Search among crystals that contain niobium for a crystal with the wanted shear modulus

This search looks for a crystal with a shear modulus of 157.72 GPa, within 2.00 GPa, among 8 crystals that contain niobium. Each candidate in turn gets a PET-OMAD-S calculation in UPET. For each candidate, earlier calculations supply the formation energy, shown in the table that follows.

```
candidate	structure	formation energy (eV/atom)
TaNbWC3	I4mm	-0.37
HfNb3N4	Pm-3m	-1.37
Ta3NbSiC3	Immm	-0.26
TaNbC2	C2	-0.66
Ta3NbP4	C2	-1.05
NbAlWN3	P-62m	-0.88
TaNbMo2	Heusler	-0.14
TaNbSi2Ge2	Cm	-0.41
```

For crystals that contain niobium, earlier results indicate that the formation energy and the shear modulus mostly move in opposite directions. The search therefore picks candidates by their formation energy.

For the first candidate, NbAlWN3, the calculation yields a shear modulus of 142.68 GPa. This is too low, so the next candidate has a lower formation energy: Ta3NbP4, at -1.05 eV/atom. It gives 105.19 GPa. The result for Ta3NbP4 increases the distance to the target, against expectation from its formation energy. The search proceeds with other candidates. Since the value is too low, the next choice is HfNb3N4, with a lower formation energy of -1.37 eV/atom. The calculation returns 158.35 GPa. After three runs, HfNb3N4 reaches 158.35 GPa and so meets the target of 157.72 GPa.